In this exercise we ask at which biaxial strain in the (001) plane the basal-plane lattice thermal conductivity at 300 K of SiGe2 (I4_1/amd) reaches 54.5 W/(m K), within 0.2 W/(m K). We answer the question with PBEsol calculations in GPAW. The calculations in this exercise can only be run at the following settings: 0, +1, +2 and +3 %.

The first calculation, at 0 %, yields 55.1 W/(m K).

Since the first run already sat at an end of the range and came out too high, the search can only move the other way. +2 % gives 54.1 W/(m K).

If we draw a straight line through the two most recent results, it meets the target near +1.2 %. We therefore run at +1 %, the closest setting we can use, and get 55.0 W/(m K).

The search ends without a match. The neighbouring settings +1 % and +2 % give results on either side of the target of 54.5 W/(m K), but neither falls within the tolerance. The closer of the two is +2 %, with 54.1 W/(m K), and a straight line between the two results would reach the target at about +1.6 %.